Adjustment of biaxial strain in the (10-10) plane to reach a specified density for CdS (wurtzite)

This search addresses the biaxial strain in the (10-10) plane at which CdS (wurtzite) attains a density of 4.69 g/cm³ (tolerance 0.01 g/cm³), using LAMMPS 22 Jul 2025 at the Stillinger-Weber level. Calculations were restricted to -1, 0, +1 and +2 %.

At 0 %, a value of 4.83 g/cm³ is obtained. The current value was too high. Given that stretching a crystal usually lowers its density, a run at +2 % was carried out, and 4.69 g/cm³ was found. This result is within the tolerance, so the search was concluded.